## Finding the share of Se replaced by Te that gives HfSeS (P-3m1) its wanted density

We ask at which share of Se replaced by Te the density of HfSeS (P-3m1) reaches 7.031 g/cm³, within 0.030 g/cm³, and answer this with calculations using PBE+D3(BJ) in VASP 6.6.1. Only the settings 0, 33.3, 66.7, 83.3 and 100 % enter the calculations, so the answer must come from among them.

Starting at 100 %, we find 7.558 g/cm³. With the first run at the edge of the range and its value too high, every remaining candidate lies on one side. The search turns to 66.7 % and obtains 7.332 g/cm³. A linear estimate places the target at about 22 %. Taking the nearest available setting, 33.3 %, we obtain 7.128 g/cm³.

Still short of the target after a step in the right direction, the search proceeds to 0 % and finds 7.019 g/cm³. This is within the tolerance of the target value, so the search ends. The runs, interpolated, give exactly 7.031 g/cm³ at about 3.7 %.